The aim is a minimum direct gap of 1.059 eV (within 0.100 eV) among 11 crystals that contain calcium. PBEsol calculations in VASP treat one candidate at a time.

For each candidate, the formation energy from earlier calculations is shown below.

```json
[
  {"candidate": "BaCaCl2F2 (R3m)", "formation energy (eV/atom)": -3.10},
  {"candidate": "Ca2ScPO6 (I4/m)", "formation energy (eV/atom)": -3.01},
  {"candidate": "SrCaLi2H6 (P4/mmm)", "formation energy (eV/atom)": -0.55},
  {"candidate": "Ca2ScNbO6 (P4/mmm)", "formation energy (eV/atom)": -3.09},
  {"candidate": "CaLiAgS2 (I-4m2)", "formation energy (eV/atom)": -0.68},
  {"candidate": "CaTe (rock salt)", "formation energy (eV/atom)": -1.65},
  {"candidate": "CaHfAl2O6 (I-42m)", "formation energy (eV/atom)": -3.18},
  {"candidate": "CaSe3C (R-3c)", "formation energy (eV/atom)": -0.30},
  {"candidate": "CaCl2 (fluorite)", "formation energy (eV/atom)": -2.42},
  {"candidate": "Ca2MgSe3 (P-3m1)", "formation energy (eV/atom)": -1.77},
  {"candidate": "Ca3MgO4 (P4/mmm)", "formation energy (eV/atom)": -2.93}
]
```

Guided by earlier results for crystals that contain calcium, in which a higher formation energy mostly accompanies a smaller minimum direct gap, the search picks candidates accordingly.

First in line is CaCl2, with a minimum direct gap of 4.714 eV.

Next is CaSe3C, whose formation energy of -0.30 eV/atom is higher. Its result is 1.081 eV.

With this, the crystal sought is found after two runs.